We have 8 crystals that contain selenium, and we want the one whose formation energy comes to −0.452 eV/atom, give or take 0.020 eV/atom. Each candidate gets its own PBE+D3(BJ) calculation in the unnamed plane-wave code. The table below lists the volume per atom for each candidate, taken from earlier calculations.

\begin{tabular}{lr}
\hline
candidate & volume per atom (Å³) \\
\hline
VSnSe4 (P-3m1) & 22.4 \\
AlGa3In4Se6S2 (P3m1) & 26.0 \\
Al2TeSe (P-6m2) & 27.5 \\
TaNbWSe4S2 (Cm) & 19.9 \\
BiSbTe2Se (P2\_1/m) & 31.0 \\
Ti4Te3Se5 (Pm) & 23.1 \\
Ga2Tl2TeSe3 (R3m) & 28.3 \\
Sb4Te3SeS2 (P1) & 28.3 \\
\hline
\end{tabular}

To choose the next candidate, we lean on earlier results for crystals that contain selenium, which show that those with a larger volume per atom mostly have a higher formation energy. We start with AlGa3In4Se6S2, and its formation energy comes out as −0.539 eV/atom. This is below the target. The next crystal is Al2TeSe, whose volume per atom of 27.5 Å³ is larger. It gives −0.440 eV/atom. That matches the target of −0.452 eV/atom, and we can stop after two runs.